Our target is a maximum zone-centre phonon frequency without LO shift of 248 cm⁻¹, within 20 cm⁻¹, among 12 crystals that contain magnesium. Candidates are calculated one at a time with PBEsol in Quantum ESPRESSO 7.5.

Each candidate's volume per atom is already available from earlier calculations, and we list these values here.

```
candidate   structure  volume per atom (Å³)
Mg2FeH6         Fm-3m                 7.080
MgHgTeSe         Pmm2                30.465
YMg         CsCl type                26.502
MgZnS2          P-4m2                20.774
MgZn5Se6         Pmm2                22.881
MgHgS2           R-3m                23.832
CaMg2Sb2        P-3m1                27.754
MgBe2As2        P-3m1                15.723
MgBe2N2         P-3m1                 7.583
MgBe2P2         P-3m1                14.052
SrMg2AsP         P3m1                23.636
Mg2HgTe2Se      I-4m2                31.207
```

In earlier results for crystals that contain magnesium, candidates with a larger volume per atom mostly had a lower maximum zone-centre phonon frequency without LO shift, so we let the volume per atom steer the search.

We begin with MgZn5Se6, whose maximum zone-centre phonon frequency without LO shift comes out at 303 cm⁻¹. To bring the result down, we pick a crystal with a larger volume per atom, namely MgHgS2 (23.832 Å³), and obtain 382 cm⁻¹. The rule of thumb fails for MgHgS2, whose result moved away from the target. The volume per atom is clearly not all that counts, but we keep going. Since the value is too high, the next candidate should have a larger volume per atom. We chose YMg, with 26.502 Å³, and found 229 cm⁻¹. This is within the tolerance of the target value, so this crystal is the one we were looking for, found after three runs.